The goal is a crystal with a minimum optical phonon frequency of 59.08 cm⁻¹, within 5.00 cm⁻¹, from a pool of 9 crystals of three elements. Calculations with r2SCAN, run in the unnamed code, check the candidates one by one.

From earlier calculations, the volume per atom of each candidate is already known:

| candidate | volume per atom (Å³) |
|---|---|
| YAl3O6 (R3) | 9.599 |
| LaNbS4 (I4_1/a) | 25.114 |
| Si5GeN8 (I-4) | 9.823 |
| Zn4SeS3 (Pmm2) | 20.317 |
| Y3InN4 (R-3m) | 14.118 |
| LaAuPb (P6_3mc) | 27.351 |
| InCuTe2 (P-4m2) | 30.357 |
| CuIr2W (P4/mmm) | 13.972 |
| Ga2In3As5 (Imm2) | 26.084 |

Earlier results for crystals of three elements show that those with a larger volume per atom mostly have a lower minimum optical phonon frequency. This guides the choice of the next candidate.

We begin with Si5GeN8. Its minimum optical phonon frequency comes out as 231.79 cm⁻¹.

The result lies above the target. We move to a crystal with a larger volume per atom, InCuTe2 (30.357 Å³), and get 47.81 cm⁻¹.

A linear estimate from the last two results points to a volume per atom near 29.099 Å³. The closest remaining candidate is LaAuPb, with 27.351 Å³, and its result is 53.02 cm⁻¹.

A straight-line estimate from the last two runs calls for a volume per atom of around 23.855 Å³. Next comes LaNbS4, the nearest remaining candidate at 25.114 Å³, which gives 60.46 cm⁻¹.

This crystal meets the target, and the search stops here.